Target: a Young's modulus of 151 GPa, with a tolerance of 4 GPa, from a pool of 11 crystals that contain zinc. We calculate candidates one by one with PET-OMAD-S in UPET 0.3.1. Earlier calculations give the mean nearest-neighbour distance of each candidate. The table below lists them.

| candidate | mean nearest-neighbour distance (Å) |
|---|---|
| Zn4Cd6TeSe3S6 (P1) | 2.436 |
| Mg2ZnCd3Se5S (P3m1) | 2.543 |
| Zn3Hg3Se2S4 (P1) | 2.394 |
| MgZnTe2 (P3m1) | 2.673 |
| ZnRh (CsCl type) | 2.573 |
| ZnCO3 (R-3c) | 1.453 |
| ZnIn2Te4 (I-4) | 2.698 |
| Zn3TeS2 (Cmc2_1) | 2.376 |
| ZnHgSnSe3S (P1) | 2.429 |
| MgZn2O3 (P3m1) | 1.970 |
| ZnHgSe2 (R3m) | 2.495 |

Earlier results for crystals that contain zinc show that those with a larger mean nearest-neighbour distance mostly have a lower Young's modulus. We use this to choose the next candidate.

The first calculation, for Zn3Hg3Se2S4, gives a Young's modulus of 59 GPa. Since that is too low, we choose MgZn2O3, with a smaller mean nearest-neighbour distance of 1.970 Å, and obtain 113 GPa. Too low, which points to a smaller mean nearest-neighbour distance. ZnCO3, at 1.453 Å, gives 151 GPa. That matches the target 151 GPa within the tolerance, so this is the crystal we wanted.